Among 10 crystals with the cubic perovskite structure, one is sought whose lattice parameter a lies within 0.0090 Å of 4.1171 Å. Each candidate is calculated in turn with optB86b-vdW in VASP. The candidates with their known mean atomic mass are as follows.

```
candidate  mean atomic mass (u)
PbTiO3                     60.6
KWO3                       54.2
LiWO3                      47.8
SrTiO3                     36.7
SrHfO3                     62.8
BaTiO3                     46.6
CaTiO3                     27.2
AlInO3                     38.0
SrGeO3                     41.6
LaAlO3                     42.8
```

For crystals with the cubic perovskite structure, previous results show that the lattice parameter a is mostly larger where the mean atomic mass is higher. The next candidate is chosen with this in mind.

The first candidate is BaTiO3, and its lattice parameter a comes out at 4.0083 Å.

Below target. Next: KWO3, higher mean atomic mass (54.2 u). Result: 3.9431 Å.

The result for KWO3 moved away from the target, contrary to the working rule, so the mean atomic mass is not all that counts. The search continues. Since the value lies below the target, SrHfO3 is chosen for its higher mean atomic mass of 62.8 u. Its result is 4.1141 Å.

This crystal is therefore the one sought, and no further candidates are examined.